This search goes through 12 crystals that contain aluminium, calculating one elastic constant C11 at a time with MACE-MPA-0 in MACE, until one comes within 10.00 GPa of 123.92 GPa.

For each candidate we already have the volume per atom from previous calculations:

```json
[
  {"candidate": "Al2Ga2InSb5", "structure": "R3m", "volume per atom (Å³)": 31.02},
  {"candidate": "Zr10AlSnPb6", "structure": "P-31m", "volume per atom (Å³)": 22.95},
  {"candidate": "Y3AlO", "structure": "Pm-3m", "volume per atom (Å³)": 21.56},
  {"candidate": "Mn6ZnAlC2", "structure": "P4/mmm", "volume per atom (Å³)": 11.44},
  {"candidate": "CaTiAl2O6", "structure": "P4/mmm", "volume per atom (Å³)": 9.79},
  {"candidate": "ScAl2GaS6", "structure": "R3", "volume per atom (Å³)": 18.72},
  {"candidate": "Y2AlCoO6", "structure": "P-6m2", "volume per atom (Å³)": 12.38},
  {"candidate": "AlAuTe2", "structure": "P-3m1", "volume per atom (Å³)": 25.30},
  {"candidate": "Al4GaSb2As3", "structure": "I-4m2", "volume per atom (Å³)": 25.66},
  {"candidate": "Cr2AlGe", "structure": "P6_3/mmc", "volume per atom (Å³)": 13.75},
  {"candidate": "LaAl6", "structure": "P4/nbm", "volume per atom (Å³)": 20.42},
  {"candidate": "AlInO3", "structure": "R-3", "volume per atom (Å³)": 10.81}
]
```

We can narrow the search with a trend seen in earlier results for crystals that contain aluminium: those with a larger volume per atom mostly have a lower elastic constant C11.

The first candidate is Y2AlCoO6, with an elastic constant C11 of 209.12 GPa. Too high. The next choice is ScAl2GaS6, with a larger volume per atom of 18.72 Å³, and it yields 145.56 GPa. Drawing a straight line through the previous two points, the target should be near a volume per atom of 20.88 Å³. The nearest remaining candidate is LaAl6, at 20.42 Å³, which gives 123.53 GPa. This crystal is the one we were looking for, so the search ends after three runs.